Calculations with revPBE in PySCF 2.15.1 determine the biaxial strain in its plane at which Sn3Se5S (single layer) has a band gap of 1.02 eV, to within 0.01 eV. Before these calculations, all structures had been relaxed with PBEsol. The available settings are limited to 0, +1, +2 and +3 %.

The first run, at 0 %, gives 0.94 eV. The first run used the setting at one end of the range, and its value came out too low. That leaves only the settings on one side, so +1 % is tried next. It gives 0.98 eV. A straight line through the last two runs reaches the target at about +2.0 %. The nearest available setting, +2 %, gives 1.02 eV. The target is 1.02 eV, and this result is within tolerance. The search ends after three runs.